**Tuning the density of Ni3Sn2Sb2 (Cm) through the biaxial strain in the (001) plane**

We seek the biaxial strain in the (001) plane at which Ni3Sn2Sb2 (Cm) attains a density of 8.246 g/cm³, within 0.020 g/cm³, using MACE-MPA-0 calculations in MACE. Calculations are, however, available only at -1.5, 0, +1.5 and +3 %, so the answer must be drawn from these settings alone.

Starting at 0 %, one obtains 8.388 g/cm³.

It is known that stretching a crystal usually lowers its density. As the result obtained so far is too high, the search moves accordingly to +1.5 %, where the value is 8.260 g/cm³. With the target met to within the tolerance, nothing further is required.